The task is to find the share of As replaced by Sb at which AlGaIn2As4 (R3m) has a volume per atom of 29.0 Å³. A result within 0.3 Å³ counts. We use PET-OMAD-S in UPET 0.3.1. Our choice is limited to 0, 37.5, 62.5, 75 and 100 %. Any other setting is outside what we can compute.

Our starting point is 100 %. There the value is 31.7 Å³. We started at the extreme setting. The value was too high. So we can only move in one direction, and 75 % comes next. It gives 30.0 Å³. Fit a straight line to the last two points. The target falls at roughly 60 %. So we run at 62.5 %, the nearest setting. We get 29.2 Å³. This is close enough to the target of 29.0 Å³. We stop here.